### Mean nearest-neighbour distance of Hf2BO (R-3m) as a function of share of B replaced by N

At which share of B replaced by N does the mean nearest-neighbour distance of Hf2BO (R-3m) reach 2.31 Å, to within 0.01 Å? Calculations with PBEsol in VASP 6.6.1 answer this. No setting other than 0, 25, 50, 75 and 100 % can be run.

The first run, at 50 %, gives 2.26 Å. Too low. The direction is not yet known, so a second run is made at 100 %. It gives 2.22 Å. The step took the value further off. On the other side, at 0 %, the result is 2.31 Å. That is within the tolerance, so the search ends here.

Table of runs, in order of calculation.

| share replaced (%) | mean nearest-neighbour distance (Å) |
|---|---|
| 50 | 2.26 |
| 100 | 2.22 |
| 0 | 2.31 |